**Finding the pressure that gives AlCuPtRh (F-43m) a chosen density**

Here is our question. At which pressure does the density of AlCuPtRh (F-43m) reach 12.107 g/cm³, within 0.020 g/cm³? We answer it with PBEsol calculations in VASP. Keep in mind that only a few settings are available. They are 0, 3, 6 and 9 GPa.

Let us start with 0 GPa. The result is 11.780 g/cm³.

The current value is too low. Here the physics helps, since pressure raises the density. The next setting is therefore 6 GPa. It gives 12.104 g/cm³. This result is within the tolerance. No more runs are needed.